Target shear modulus: 72 GPa, within 2 GPa. Candidates: 13 crystals of four elements. Calculated one by one, SevenNet-l3i5, SevenNet 0.13.0.

Volume per atom of the candidates, from earlier calculations:

```
candidate	structure	volume per atom (Å³)
ZrNb3C2N2	P-3m1	11.54
Li2NbBiS6	R-3	21.39
CoNiRuSi6	P3m1	13.64
TiV3Pd4Si4	Pm	14.34
Ga4Sb2AsP	P1	25.64
GaInAg2O4	P2/c	13.95
Rb6AlInO6	Cm	21.87
TiNbAl2Ru4	R-3m	14.57
HfSi2SnO8	P2_1	20.54
GaCuSeS	Cc	20.79
CdHg4Te4Se	I-4	35.63
AlCoNiRe	P4mm	12.39
Sc2SiSnO7	Cm	13.31
```

Among crystals of four elements, earlier results link a larger volume per atom to a lower shear modulus in most cases. The choice follows this. First calculation, GaInAg2O4: 34 GPa. Under target, so smaller volume per atom next. Candidate ZrNb3C2N2, volume per atom 11.54 Å³. Result: 143 GPa. From the last two results, a straight line points to a volume per atom of about 13.11 Å³. Ran Sc2SiSnO7 (13.31 Å³): 48 GPa. Linear estimate for volume per atom: 12.86 Å³. AlCoNiRe is closest among those left, with 12.39 Å³. Value 73 GPa. This is the crystal we were looking for. The search ends.